This experiment searches 12 crystals that contain nickel for a density of 5.664 g/cm³, allowing 0.200 g/cm³ either way. Each candidate is calculated separately with PBE, using CP2K. The mean atomic mass of each candidate is already known and is listed below.

```json
[
  {"candidate": "Co2NiPtSi8 (R3m)", "mean atomic mass (u)": 49.69},
  {"candidate": "Mg3Ni3As4 (P-43m)", "mean atomic mass (u)": 54.87},
  {"candidate": "NiPtS2 (Pmmm)", "mean atomic mass (u)": 79.47},
  {"candidate": "CoNiAs2 (P-3m1)", "mean atomic mass (u)": 66.87},
  {"candidate": "HfNiSn (half-Heusler)", "mean atomic mass (u)": 118.63},
  {"candidate": "Ni3IrSi4 (Pm)", "mean atomic mass (u)": 60.08},
  {"candidate": "NiS2 (Pa-3)", "mean atomic mass (u)": 40.94},
  {"candidate": "Al4Ni3 (Cm)", "mean atomic mass (u)": 40.57},
  {"candidate": "LaNi2SiGe (Fmm2)", "mean atomic mass (u)": 71.40},
  {"candidate": "Ni2IrSi6 (P-3m1)", "mean atomic mass (u)": 53.12},
  {"candidate": "HfNiGe (half-Heusler)", "mean atomic mass (u)": 103.27},
  {"candidate": "SrNi2As2 (I4/mmm)", "mean atomic mass (u)": 70.97}
]
```

Earlier results for crystals that contain nickel show that those with a higher mean atomic mass mostly have a higher density. This guides the choice of the next candidate.

1. Ni2IrSi6 is calculated first, and its density is 6.218 g/cm³.
2. Because the last result exceeds the target, Co2NiPtSi8 is taken next for its lower mean atomic mass of 49.69 u. Its result is 5.972 g/cm³.
3. The value is too high, so the search turns to a lower mean atomic mass: NiS2, at 40.94 u, gives 4.594 g/cm³.

The search ends here without a match. From the results so far and the rule that guided the search, the wanted crystal should have a mean atomic mass between 40.94 u and 49.69 u, but none of the untried candidates falls in that range. The closest result was that of Co2NiPtSi8, with 5.972 g/cm³.